Selecting from crystals of space group P3m1 by maximum zone-centre phonon frequency without LO shift

We look among 13 crystals of space group P3m1 for one whose maximum zone-centre phonon frequency without LO shift equals 305 cm⁻¹ to within 20 cm⁻¹. Each candidate in turn receives a PET-OMAD-S calculation in UPET.

Previous calculations provide the bulk modulus of all candidates, and the following table summarizes them.

| candidate | bulk modulus (GPa) |
|---|---|
| Mg2CdAsP | 59.69 |
| ScAl2GaN4 | 175.18 |
| MgCdHgS3 | 57.63 |
| Zn3Be3Se5S | 71.02 |
| NbSiGeC | 122.18 |
| Mg3ZnSe4 | 49.13 |
| YScInN3 | 176.31 |
| Zn3TeS2 | 63.32 |
| In2SbAs | 45.14 |
| AlIn3P4 | 69.03 |
| Al3GaPN3 | 146.67 |
| SiGePbC | 78.86 |
| Al2Ga4As3P3 | 71.25 |

For crystals of space group P3m1, previous results indicate that bulk modulus and maximum zone-centre phonon frequency without LO shift mostly rise together, so that a higher bulk modulus points to a higher maximum zone-centre phonon frequency without LO shift. This serves as a guide in the search.

We take In2SbAs first and obtain a maximum zone-centre phonon frequency without LO shift of 198 cm⁻¹. This result is too low, so we turn to a crystal with a higher bulk modulus: Zn3Be3Se5S, whose bulk modulus is 71.02 GPa. It gives 541 cm⁻¹. The last two results, joined by a straight line, point to a bulk modulus of about 53.21 GPa. Of the candidates left, Mg3ZnSe4 (49.13 GPa) comes closest, and its calculation returns 315 cm⁻¹. Here the result agrees with the target of 305 cm⁻¹, which identifies this crystal as the one sought.